Which of 11 crystals of three elements has a mean nearest-neighbour distance of 3.00 Å, within 0.04 Å? The mean nearest-neighbour distance is calculated with r2SCAN in VASP 6.6.1, one candidate at a time.

The mean atomic mass is known for every candidate. It is given below:

```json
[
  {"candidate": "BaAsH", "structure": "R3m", "mean atomic mass (u)": 71.09},
  {"candidate": "TaVSi2", "structure": "Pmmm", "mean atomic mass (u)": 72.02},
  {"candidate": "Zn3CdTe4", "structure": "Pm-3m", "mean atomic mass (u)": 102.37},
  {"candidate": "Ti3Ta2Cu5", "structure": "P3m1", "mean atomic mass (u)": 82.32},
  {"candidate": "Ti3GeC2", "structure": "P6_3/mmc", "mean atomic mass (u)": 40.04},
  {"candidate": "HfGe3O8", "structure": "C2/m", "mean atomic mass (u)": 43.70},
  {"candidate": "Ba2PI", "structure": "R-3m", "mean atomic mass (u)": 108.13},
  {"candidate": "CoNiS3", "structure": "R-3", "mean atomic mass (u)": 42.76},
  {"candidate": "WMoO6", "structure": "P4/nmm", "mean atomic mass (u)": 46.97},
  {"candidate": "Sc3SnB", "structure": "Pm-3m", "mean atomic mass (u)": 52.88},
  {"candidate": "TaNbC2", "structure": "Pmmn", "mean atomic mass (u)": 74.47}
]
```

Earlier results for crystals of three elements show that a higher mean atomic mass mostly goes with a larger mean nearest-neighbour distance. This guides the choice among these candidates.

First comes BaAsH. The calculated mean nearest-neighbour distance is 2.00 Å. Since the result is too low, the next choice is Ba2PI, with a higher mean atomic mass of 108.13 u. The calculation gives 3.33 Å. The last two results, joined by a straight line, suggest a mean atomic mass of about 98.94 u. Next is Zn3CdTe4, whose mean atomic mass of 102.37 u comes nearest. It gives 2.92 Å. The range from 102.37 u to 108.13 u is where the wanted mean atomic mass should lie. That range follows from the results so far and the rule that guided the search. It contains no untried candidate. The closest result was 2.92 Å, for Zn3CdTe4. The search ends here without a match.